## Which of the crystals that contain carbon reaches the wanted elastic constant C33?

Our aim is a crystal with an elastic constant C33 of 118.93 GPa, within 20.00 GPa, among 16 crystals that contain carbon. We calculate candidates one after the other with SevenNet-l3i5 in SevenNet 0.13.0. For each candidate, the formation energy is already known from earlier calculations:

```
candidate,structure,formation energy (eV/atom)
Ti2CN,P4/mmm,-1.385
Li2Sn2C3,R3m,0.782
Mo4P2C,P-62m,-0.400
Hf2TaC2N,P-3m1,-1.224
MoGeSnC,P3m1,0.712
Hf2Ta3C5,R-3m,-0.824
Si7Ge4PbC4,P3m1,0.387
Si2Sn3C,I-4m2,0.523
HfNb2C3,P-3m1,-0.711
Ti2Ta4C3N3,P-62m,-0.787
Ta2Mo2CN,I-4m2,-0.422
Cd4CBr4,I4/mmm,-0.165
TaNb2CN2,P-6m2,-0.760
Ti3Mo3Si2C4,P-3m1,-0.529
TiNbC,P3m1,-0.598
Al2CO,R3m,-1.149
```

Among crystals that contain carbon, a higher formation energy mostly goes with a lower elastic constant C33, according to earlier results. The search uses this to pick candidates.

First we calculate Hf2TaC2N and obtain 439.28 GPa. The last value lies above the target, so the next candidate needs a higher formation energy. We choose Mo4P2C (−0.400 eV/atom), which gives 264.70 GPa. The linear estimate through the last two points is a formation energy of 0.288 eV/atom. The nearest candidate still open is Si7Ge4PbC4, with 0.387 eV/atom. The result is 129.00 GPa. With this result the crystal matches 118.93 GPa, and the search stops after three runs.